# Searching films that contain indium for a target ionisation energy

The question here is which of 12 films that contain indium has an ionisation energy of 4.7 eV, to within 0.1 eV. We calculate the ionisation energy for one candidate at a time with PBE in the unnamed plane-wave code.

The band gap of each candidate is already known from earlier calculations and is listed below.

| candidate | crystal structure | film | band gap (eV) |
|---|---|---|---|
| ZnAlInO4(11-20) | R3m | 4.9 Å | 1.248 |
| YSc3Al2In3N9(010) | – | 7 Å, Al at the surface | 0.783 |
| Sc2InN3(10-10) | P-3m1 | 8.4 Å | 0.260 |
| TaInO4(001) | P2/c | 5.2 Å | 2.646 |
| AlGaIn2Sb4(010) | Cm | 9.1 Å | 0.758 |
| YGaIn2N4(010) | Cm | 8.9 Å | 0.623 |
| CuInS2(11-20) | P6_3/mmc | 7.9 Å | 1.560 |
| AlGaIn3As3N2(010) | Cm | 5.8 Å | 0.586 |
| Ga3InSb4(11-20) | R3m | 11.2 Å | 0.450 |
| ScInO3(11-20) | R3c | 10.9 Å | 1.990 |
| AlGa2In2Sb5(11-20) | R3m | 4.5 Å | 1.092 |
| Ga3InSb2As2(11-20) | P3m1 | 8.6 Å | 0.950 |

Among films that contain indium, a larger band gap has mostly gone with a higher ionisation energy in earlier results. We use this to choose the next candidate. For TaInO4(001), the first candidate, the calculated ionisation energy is 6.9 eV. Too high, then, so we look for a smaller band gap and pick Ga3InSb2As2(11-20) (0.950 eV). The result is 4.9 eV. The linear estimate from the last two results is a band gap of about 0.780 eV. The closest remaining candidate is YSc3Al2In3N9(010), at 0.783 eV, which gives 4.7 eV. This crystal is the one sought, which ends the search after three runs.